Our task is to find the biaxial strain in the (100) plane at which AgGaS2 (I-42d) has a minimum direct gap of 3.10 eV, within 0.01 eV. Calculations with r2SCAN0, run in VASP, will answer it. Before these calculations, the structures were relaxed with a different method, r2SCAN. The choice is restricted to 0, +1.2, +2.4 and +3.6 %, since these are the only settings at which a run can be made.

The first run, at 0 %, gives 3.21 eV. An extreme setting was used first, and it produced a value above what we want. The search can only go one way from there. The next run, with +2.4 %, gives 3.13 eV. By a straight-line estimate from the two latest runs, we need about +3.3 %. The closest setting is +3.6 %, which gives 3.09 eV. This is within the tolerance, and the search ends here after three runs.